Finding the pressure that gives Cr2FeS4 (spinel) a target density

This workflow looks for the pressure that brings the density of Cr2FeS4 (spinel) to 4.17 g/cm³, with a tolerance of 0.02 g/cm³. The calculations use PBE in VASP. Only the settings 0, 2.5, 5 and 10 GPa can be computed.

The search starts at 0 GPa, where the result is 3.95 g/cm³. A result that is too low can be corrected with a known relation, namely that pressure raises the density. Following it, the search continues at 2.5 GPa, which gives 4.07 g/cm³.

A linear estimate from the last two results places the target near 4.6 GPa. The next run is therefore at 5 GPa, the closest setting available, and it gives 4.17 g/cm³. The search is complete after three runs, because this value is within the tolerance.

Here is the complete set of runs from this workflow, arranged by the order of execution.

| pressure (GPa) | density (g/cm³) |
|---|---|
| 0 | 3.95 |
| 2.5 | 4.07 |
| 5 | 4.17 |